At which biaxial strain in the (100) plane does the mean nearest-neighbour distance of Ta2O5 (Cmmm) reach 1.923 Å, within 0.001 Å? This is answered with PBEsol calculations in GPAW 26.7.0. The available settings are limited to -2, -1, 0, +1 and +2 %.

Starting at 0 %, the calculation gives 1.937 Å.
Stretching a crystal usually moves its atoms apart. With the value too high, the next run uses -1 % and gives 1.930 Å.
A straight line through the last two runs reaches the target at about -2.0 %. The nearest available setting, -2 %, gives 1.923 Å.
This is within tolerance. The search ends.